## Finding the biaxial strain in the (001) plane that gives ZrHfO4 (I4_1/a) the wanted band gap

The aim is to find the biaxial strain in the (001) plane at which ZrHfO4 (I4_1/a) reaches a band gap of 6.316 eV, to within 0.005 eV. We use HSE06@PBE calculations, run in GPAW. We took structures that had already been relaxed with PBEsol. The settings we can compute are limited to -1, -0.5, 0, +0.5 and +1 %.

At 0 %, the first run gives 6.278 eV. The result is too low, and with just one run the direction is unclear. We therefore try +1 %, which gives 6.095 eV. This went in the wrong direction, so we switch to -0.5 % on the other side, which gives 6.304 eV. That moved in the right direction, though not far enough. The next run is at -1 %, further on, and gives 6.330 eV. Neither -1 % nor -0.5 % gets within the tolerance of the target, although 6.316 eV sits between their results and the two settings are neighbours. The closer result belongs to -0.5 %, at 6.304 eV. Drawing a straight line between the two results, the target would be reached at about -0.73 %.